In3Cu2Sn (Amm2): the lattice parameter b as a function of the pressure

The task is to determine the pressure that brings the lattice parameter b of In3Cu2Sn (Amm2) to 3.256 Å ± 0.004 Å, by calculations with PET-OMat-S in UPET. Results can be obtained at 0, 1.5, 3 and 4.5 GPa, but not at intermediate settings.

Starting at 0 GPa, the calculation returns 3.291 Å. So far the result is too high. It is known that pressure usually shortens the lattice parameters. The search therefore moves to 3 GPa, which gives 3.231 Å. The last two runs, joined by a straight line, meet the target near 1.8 GPa. Of the available settings, 1.5 GPa is closest. It gives 3.257 Å. With the target at 3.256 Å, the result falls within the tolerance. The search therefore stops.